## Search over biaxial strain in the (110) plane for a target density in NaMnBi (P4/nmm)

Goal: find the biaxial strain in the (110) plane at which the density of NaMnBi (P4/nmm) reaches 6.128 g/cm³, within 0.010 g/cm³. We run PBE calculations in GPAW 26.7.0. The only settings we can calculate are -1.5, -0.75, 0, +0.75 and +1.5 %.

At 0 % the calculation returns 6.184 g/cm³. The current value is too high. Because stretching a crystal usually lowers its density, the search continues with +1.5 % and gets 6.065 g/cm³. Drawing a straight line through the last two points puts the target near +0.71 %. At +0.75 %, the nearest option, we obtain 6.125 g/cm³. The value is close enough to 6.128 g/cm³, so the search closes after three runs.